For NbWTe2Se2 (P3m1), runs with rev-vdW-DF2 in Quantum ESPRESSO 7.5 search for the biaxial strain in the (0001) plane that brings the density to 7.99 g/cm³, within 0.02 g/cm³. At settings other than -1.6, -0.8, 0, +0.8 and +1.6 %, no runs can be done.

First run: 0 %, giving 8.03 g/cm³. It is known that stretching a crystal usually lowers its density. With the current value too high, that points to +1.6 %, and the run there gives 7.85 g/cm³. Since 0 % and +1.6 % bracket the target, +0.8 % is tried next and yields 7.94 g/cm³. No setting meets the tolerance. The neighbouring settings 0 % and +0.8 % bracket the target of 7.99 g/cm³, but neither result lies close enough. Closest is 0 %, at 8.03 g/cm³. A straight line between the two results reaches the target at about +0.36 %.